## Searching among crystals that contain antimony for a crystal with a set minimum direct gap

Which of 13 crystals that contain antimony has a minimum direct gap of 1.8 eV, within 0.1 eV? I calculate the minimum direct gap with LDA in SIESTA, one candidate at a time. For the structures, I used the result of a relaxation with rev-vdW-DF2 done before these runs.

For every candidate, the mean atomic mass is known in advance and given below.

| candidate | mean atomic mass (u) |
|---|---|
| Mg2Sb2O5 (P-3m1) | 41.35 |
| AlB3SbN3 (Imm2) | 27.90 |
| GeBiSbTe4 (P2_1/m) | 130.54 |
| GeBiSb3Te7 (P3m1) | 128.34 |
| GeBiSbTe4 (P2/m) | 130.54 |
| Sb4Te3S3 (Cm) | 96.60 |
| Sc2GeSb2Te7 (P3m1) | 108.27 |
| AlGe2SbS5 (P3m1) | 50.48 |
| SnBiSbTe4 (R3m) | 137.12 |
| GeSb2Se4 (R3m) | 90.29 |
| ScGe2SbSe5 (P3m1) | 78.54 |
| GeSnSb4Te8 (P2/m) | 121.37 |
| GeBi2Sb2Te7 (P3m1) | 135.61 |

Earlier results for crystals that contain antimony show that those with a higher mean atomic mass mostly have a smaller value of minimum direct gap. I use this to choose the next candidate. The search begins with GeSb2Se4. Its minimum direct gap is 0.3 eV. The result is below the target. Next is AlB3SbN3, with a lower mean atomic mass of 27.90 u, which gives 1.7 eV. With this crystal the search is complete after two runs.